The target is a surface energy of 2.4 J/m², with a tolerance of 0.1 J/m². The candidates are 9 films with (110) faces. The surface energy comes from r2SCAN+D4 calculations in the unnamed code, one crystal at a time. The table lists the mean nearest-neighbour distance of each candidate, taken from earlier calculations.

| candidate | crystal structure | film | mean nearest-neighbour distance (Å) |
|---|---|---|---|
| In(110) | fcc | 9.8 Å | 3.21 |
| ZnCdO2(110) | P4/mmm | 6.8 Å | 2.16 |
| MgF2(110) | rutile | 9.8 Å | 1.94 |
| Cu2SiS3(110) | Cmc2_1 | 16.3 Å | 2.15 |
| BP(110) | zinc blende | 9.6 Å | 1.92 |
| MgO(110) | rock salt | 6.0 Å | 1.99 |
| GaSb(110) | zinc blende | 4.4 Å | 2.60 |
| AgGaS2(110) | I-42d | 4.1 Å | 2.27 |
| Mg3ZnO4(110) | P4/mmm | 6.3 Å | 2.09 |

Earlier data on films with (110) faces link the mean nearest-neighbour distance to the surface energy. A larger mean nearest-neighbour distance there mostly means a lower surface energy. This directs the search.

The first candidate is Cu2SiS3(110). Its surface energy comes out at 0.6 J/m². The value falls short. Moving to a smaller mean nearest-neighbour distance, the next candidate is MgF2(110) (1.94 Å). It gives 0.9 J/m². This is too low. A crystal with a smaller mean nearest-neighbour distance is next: BP(110), with 1.92 Å. It gives 2.3 J/m². This crystal is the match. The search took three runs.